## ZrPtS4 (single layer): determination of the strain along the line at right angles to a shortest lattice vector under uniaxial stress that yields a specified band gap

For ZrPtS4 (single layer), the strain along the line at right angles to a shortest lattice vector under uniaxial stress was sought at which the band gap equals 0.774 eV to within 0.009 eV, using GPAW with PBE. Calculations are available only at -2, -1, 0, +1 and +2 %.

The first setting tested was 0 %, giving 0.817 eV. A value above the target was obtained, and one run alone gives no direction, so +1 % was tried next, with the result 0.858 eV. From a straight line through the last two points, the target is expected at approximately −1.0 %, so the nearest available setting, −1 %, was used next, giving 0.773 eV. The required value of 0.774 eV is reproduced within the tolerance. No further settings were tried.